### Locating, among crystals that contain niobium, a crystal of given Sommerfeld coefficient

The question here is which of 12 crystals that contain niobium has a Sommerfeld coefficient of 0.454 mJ/(K²·mol of atoms), to within 0.080 mJ/(K²·mol of atoms). I calculated the Sommerfeld coefficient of the candidates one after another with PBEsol+DMFT, using w2dynamics. I took the crystal structures from earlier relaxations performed with r2SCAN. DMFT describes the paramagnet at 600 K. The maximum instantaneous d-shell moment of every candidate is known from earlier calculations and is given in the following table.

\begin{tabular}{lr}
\hline
candidate & max. instantaneous moment of a d shell (μB) \\
\hline
NbAl5Ni4 (P4/mmm) & 1.717 \\
Ta6Nb (C2/m) & 1.730 \\
SrNbO3 (R-3c) & 1.495 \\
TaNbN2 (Pmm2) & 1.569 \\
Zr3NbC4 (Cmmm) & 1.639 \\
NbSi3C4 (P3m1) & 1.629 \\
NbMoAs4 (P2/c) & 1.755 \\
Nb6CoRh (Pm-3) & 1.735 \\
TiNbAl6 (P4/mmm) & 1.721 \\
NbIr (P4/mmm) & 1.714 \\
NbSe (NiAs type) & 1.729 \\
TiNbC2 (R-3m) & 1.646 \\
\hline
\end{tabular}

Among crystals that contain niobium, a larger maximum instantaneous d-shell moment has in earlier calculations mostly gone together with a larger Sommerfeld coefficient, and I relied on this to choose the next candidate.

The first candidate was NbSe, for which I obtained a Sommerfeld coefficient of 2.271 mJ/(K²·mol of atoms). With the result too high, I selected TaNbN2, which has a smaller maximum instantaneous d-shell moment of 1.569 μB. It yielded 0.082 mJ/(K²·mol of atoms). The value falls short of the target. I therefore chose a candidate with a larger maximum instantaneous d-shell moment, namely NbSi3C4 (1.629 μB), and obtained 0.825 mJ/(K²·mol of atoms). After three runs, the search ends without a match. The results so far, together with the rule that guided the search, place the wanted crystal at a maximum instantaneous d-shell moment between 1.569 μB and 1.629 μB, yet none of the untried candidates falls in that interval. The closest value I obtained was 0.825 mJ/(K²·mol of atoms), for NbSi3C4.